Using PBE in VASP, we look for the biaxial strain in the (001) plane at which Hf3CoRu2As3 (Amm2) has a density of states near the Fermi level of 0.471 states/eV per atom, give or take 0.005 states/eV per atom. Runs are limited to -0.75, 0, +0.75 and +1.5 %, and no other setting can be chosen.

A first run at 0 % yields 0.532 states/eV per atom.

The value is too high. With only one run we cannot tell the direction, so we try +1.5 % next and get 0.471 states/eV per atom.

Since this is close enough to 0.471 states/eV per atom, within the tolerance, no further runs are needed. The search took two runs in total.